Target: a volume per atom of 22.9 Å³, with a tolerance of 0.9 Å³. Candidates: 11 crystals that contain zinc. Each is calculated in turn with r2SCAN+rVV10 in the unnamed code. Below, each candidate appears with its mean atomic mass, which is already known.

| candidate | mean atomic mass (u) |
|---|---|
| ZnS (wurtzite) | 48.72 |
| ZnSnI6 (Fm-3m) | 118.19 |
| ZnO (CsCl type) | 40.69 |
| ZnBF5 (P4/mmm) | 24.45 |
| Mg2ZnO3 (Immm) | 27.00 |
| ZnSe2 (Pa-3) | 74.44 |
| ZnCd2Te3 (Cmmm) | 112.17 |
| ZnO (P6_3/mmc) | 40.69 |
| ZnSe2 (I-42d) | 74.44 |
| ZnO (wurtzite) | 40.69 |
| ZnSe (zinc blende) | 72.18 |

The choice is guided by earlier results for crystals that contain zinc, where a higher mean atomic mass mostly went along with a larger volume per atom.

1. For ZnS, the first crystal calculated, the volume per atom is 19.4 Å³.
2. The result is below the target, which points to a crystal with a higher mean atomic mass. For ZnSe, with a mean atomic mass of 72.18 u, the value obtained is 22.4 Å³.

This crystal meets the target, and the search ends after two runs.